Here we search for the shear strain between [1-100] and [0001] that gives TaB2 (P6/mmm) a minimum optical phonon frequency of 311.91 cm⁻¹, to within 4.00 cm⁻¹. The calculations are done with MACE-MPA-0, using MACE 0.3.16. To answer this, we work with a short list of settings: 0, +1.8, +3.6 and +5.4 %. No other settings can be used for the runs.

To start, we run the calculation at +3.6 %. It gives 340.06 cm⁻¹. So far the value is too high. To learn which way to move, we need a second point, and we take it at +1.8 %. The result is 367.10 cm⁻¹. A straight line through the last two runs reaches the target at about +5.5 %. The nearest setting available is +5.4 %, and it gives 311.19 cm⁻¹. We have reached 311.91 cm⁻¹ within the tolerance, and the search ends here.